**Selecting one of the crystals of space group P4mm by maximum zone-centre phonon frequency without LO shift**

Among 17 crystals of space group P4mm, I searched for one with a maximum zone-centre phonon frequency without LO shift within 20.0 cm⁻¹ of 284.3 cm⁻¹, calculating the candidates one at a time with PET-OMat-S in UPET 0.3.1.

The following table shows, for every candidate, the volume per atom known from earlier calculations.

| candidate | volume per atom (Å³) |
|---|---|
| V2CrWN2 | 10.527 |
| TaAlCoCu | 13.450 |
| Au5Pd3 | 16.894 |
| CsSrAl7Ge | 23.623 |
| Hf2CrMoN4 | 10.744 |
| Cu2Ru2SbAs | 16.447 |
| CoIr3Si2Ge2 | 14.247 |
| MnFe2Co5Pt2 | 12.261 |
| Ni3Au5 | 15.205 |
| Ta2CrWN2 | 11.917 |
| Ni3PdPt4 | 13.875 |
| Nb2CrWN2 | 12.047 |
| Al3GaFeNi3 | 12.020 |
| Cd2Fe3Ni3C2 | 11.530 |
| TaAlCu2 | 14.180 |
| Zn2CdAsP | 21.730 |
| Cd3CoAgPt3 | 17.064 |

For crystals of space group P4mm, earlier results indicate that a larger volume per atom mostly goes with a smaller value of maximum zone-centre phonon frequency without LO shift, and I chose the candidates with this in mind.

1. The first candidate is Ni3Au5, and its maximum zone-centre phonon frequency without LO shift comes out as 229.9 cm⁻¹.
2. Since the result is too low, the next candidate has a smaller volume per atom. I chose Ni3PdPt4 (13.875 Å³), which gives 238.9 cm⁻¹.
3. Too low, so I looked for a smaller volume per atom and took MnFe2Co5Pt2 (12.261 Å³). The result is 283.2 cm⁻¹.

This crystal is the one I was looking for.